## Finding a crystal with a target density among crystals that contain oxygen

Which of 14 crystals that contain oxygen has a density of 4.7 g/cm³, within 0.2 g/cm³? We calculate the density for one candidate at a time, with vdW-DF in SIESTA. Each candidate's mean atomic mass is already available:

| candidate | structure | mean atomic mass (u) |
|---|---|---|
| IrWO5 | Amm2 | 65.15 |
| Ba2CaWO6 | I4/m | 59.46 |
| Ba2ZrTiO6 | P4/mmm | 50.97 |
| SiO2 | Pbcn | 20.03 |
| Al3InO6 | R3 | 29.18 |
| Sr2AgO4 | I4/mmm | 49.59 |
| Si2SnO6 | C2 | 30.10 |
| Mg2ZnCdO4 | R3m | 36.30 |
| Sr2HfRuO6 | I4/m | 55.08 |
| ZnWO4 | P2/c | 52.20 |
| V2Mn2O7 | C2/m | 29.43 |
| ScAl3O6 | R3 | 22.19 |
| Hf2NbWO8 | Pm | 63.48 |
| KTaO3 | cubic perovskite | 53.61 |

Earlier results show a rule for crystals that contain oxygen: if the mean atomic mass is higher, the density is mostly higher too. The choice follows this rule.

We start with SiO2. Its density comes out as 4.1 g/cm³. Too low. We pick a crystal with a higher mean atomic mass, Al3InO6 (29.18 u), and get 4.8 g/cm³. That is close enough to the target of 4.7 g/cm³, so this crystal is the answer.